# The thickness of a film with (001) faces at which TiO2 (I4_1/amd) reaches a given band gap

At what thickness of a film with (001) faces does the band gap of TiO2 (I4_1/amd) come to 1.42 eV, within 0.02 eV? This is answered by calculations with PBEsol, carried out in VASP 6.6.1. The data set contains runs for 4.8, 9.6, 14.3 and 19.1 Å, and for no other settings.

The first run, at 19.1 Å, gives 1.37 eV.
The search started at one end of the available settings. That first value is too low, so the remaining candidates all lie on one side, and 9.6 Å comes next. Its result is 1.43 eV.
This meets the target of 1.42 eV within the tolerance. The search took two runs in total.